Which of 14 crystals of space group P-31m has a density of 6.67 g/cm³ within 0.60 g/cm³? To answer this, candidates were calculated one after another using PBEsol as implemented in the unnamed plane-wave code. The mean atomic mass of each candidate is already known and is listed below.

\begin{tabular}{lr}
\hline
candidate & mean atomic mass (u) \\
\hline
Mn2FeP6C6 & 28.24 \\
CaRu2O6 & 37.58 \\
Ni2Rh7 & 93.08 \\
Li3AlGa2O6 & 23.60 \\
Zr6C5N & 51.78 \\
W2N & 127.23 \\
SrRu2O6 & 42.86 \\
MgZnTe2 & 86.22 \\
CaIr2O6 & 57.83 \\
CaRh2O6 & 37.99 \\
PbSb2O6 & 60.75 \\
Mn2ZnO6 & 30.14 \\
Sc6O & 40.82 \\
Ag2Au7 & 177.17 \\
\hline
\end{tabular}

Earlier results for crystals of space group P-31m show that those with a higher mean atomic mass mostly have a higher density, and this trend was used to guide the choice of candidates.

1. The first candidate is Mn2FeP6C6, for which the density comes out at 2.83 g/cm³.
2. The result is under the target, so we moved to PbSb2O6, a crystal with a higher mean atomic mass (60.75 u). Its value is 6.86 g/cm³.

This is the crystal sought, identified after two runs.